**Target band gap: candidates from crystals that contain boron**

We are looking for a crystal with a band gap of 2.3 eV, give or take 0.1 eV, among 12 crystals that contain boron. Each candidate is calculated in turn with PBEsol, using FLEUR. Before these calculations, all structures were relaxed with HSE06. The mean atomic mass of every candidate is already known and is listed below.

```
candidate,structure,mean atomic mass (u)
B2AsN,P-4m2,27.64
B2AsP,Cm,31.88
LiBS2,I-42d,20.47
BN,wurtzite,12.41
GaBN2,P-4m2,27.14
BAs,wurtzite,42.87
AgBS2,I-42d,45.70
BN,zinc blende,12.41
LiAgB2S4,I-4,33.08
ScB3N4,P-43m,16.68
BP,wurtzite,20.89
CuBSe2,I-42d,58.07
```

For crystals that contain boron, earlier data show a smaller band gap mostly accompanying a higher mean atomic mass. That trend informs which candidate comes next.

A first run on BP returns a band gap of 0.8 eV.

Since that is too low, BN (wurtzite) is run next for its lower mean atomic mass (12.41 u). It gives 5.0 eV.

By a linear estimate the target sits at a mean atomic mass of about 17.86 u, so the next candidate is ScB3N4, with 16.68 u, the nearest of those left. Result: 2.8 eV.

The last two results, joined by a straight line, point to a mean atomic mass of about 17.65 u. Running LiBS2 (20.47 u), the nearest remaining, gives 2.3 eV.

LiBS2 gives 2.3 eV, close enough to 2.3 eV. Search closed after four runs.